## Dependence of the entropy at 298 K of AlN (wurtzite) on share of N replaced by P

This search addresses the share of N replaced by P at which AlN (wurtzite) attains an entropy at 298 K of 20.5 J/(K·mol of atoms) (tolerance 0.3 J/(K·mol of atoms)), using VASP at the PBEsol level. No settings other than 0, 16.7, 66.7, 83.3 and 100 % were available for the calculations.

An initial run at 16.7 % yields 12.6 J/(K·mol of atoms).
The result is too low. Since a single run does not indicate which direction to take, a further calculation at 83.3 % is made, yielding 19.8 J/(K·mol of atoms).
The previous step brought the value closer to the target without reaching it. Continuing to 100 % gives 21.5 J/(K·mol of atoms).
No setting meets the tolerance. The neighbouring settings 83.3 % and 100 % give results either side of the target of 20.5 J/(K·mol of atoms), but neither lies close enough. The nearer is 83.3 %, with 19.8 J/(K·mol of atoms), and a straight line between the two results reaches 20.5 J/(K·mol of atoms) at about 90 %.

The following table gives all runs described above, in the sequence in which they were carried out.

```
share replaced (%)  entropy at 298 K (J/(K·mol of atoms))
16.7                                                 12.6
83.3                                                 19.8
100                                                  21.5
```